The density of crystals of space group Pmmm that contain nitrogen and a search for a chosen value

Suppose we want a crystal with a density of 4.864 g/cm³, give or take 0.200 g/cm³, among 8 crystals of space group Pmmm that contain nitrogen. We calculate the density of the candidates one by one with PET-OMat-S, using UPET 0.3.1. To guide the search, we can use the mean atomic mass of each candidate, which is already known and given in the table.

```
candidate  mean atomic mass (u)
Hf2TiNbN4                  69.2
Hf2RuSiN4                  67.8
YScAlN3                    33.8
Hf2TiRuN4                  70.2
Sc2GaInN4                  41.3
YAl3N4                     28.2
Y2Sc3AlN6                  35.3
YScAl2N4                   30.5
```

Our choice was guided by earlier results for crystals of space group Pmmm that contain nitrogen, which show that those with a higher mean atomic mass mostly also have a higher density.

First we calculate YAl3N4, which gives 4.582 g/cm³. This is too low, so we next take a crystal with a higher mean atomic mass: YScAl2N4, whose mean atomic mass is 30.5 u. It gives 4.523 g/cm³. Against the rule of thumb, YScAl2N4 takes us further from the target. The mean atomic mass is clearly not the whole story, but the search goes on. We need to bring the value up, so the next crystal should have a higher mean atomic mass. We pick YScAlN3 (33.8 u) and get 4.769 g/cm³. We can stop here, since YScAlN3, at 4.769 g/cm³, is close enough to 4.864 g/cm³. The search took three runs.